The aim is to find, among 11 crystals that contain indium, a crystal whose band gap is 1.398 eV, to within 0.060 eV. Candidates are calculated one after the other using r2SCAN in GPAW 26.7.0. Before these calculations, all structures had been relaxed with PBE+D3(BJ).

To guide the choice, the mean atomic mass is known for all candidates:

| candidate | mean atomic mass (u) |
|---|---|
| InAuBr4 (C2/m) | 105 |
| Zn3In2Te6 (P3m1) | 108 |
| In2Se3 (R-3m) | 93 |
| GaIn3Se4 (P3m1) | 91 |
| InAuSe2 (P3m1) | 117 |
| LiInBr4 (Cmmm) | 74 |
| VInTe4 (P2/m) | 113 |
| In2PBr (R3m) | 85 |
| Zn3In2S6 (P3m1) | 56 |
| GaInTe2 (P-6m2) | 110 |
| InSe (zinc blende) | 97 |

The choice here is guided by earlier results for crystals that contain indium, where a higher mean atomic mass has mostly come with a smaller band gap.

Starting with GaInTe2, the calculation gives 0.382 eV. The value falls short, so the search turns to In2PBr, whose mean atomic mass is lower at 85 u. Its result is 1.395 eV. That matches 1.398 eV within the tolerance, so this crystal is the one sought, found after two runs.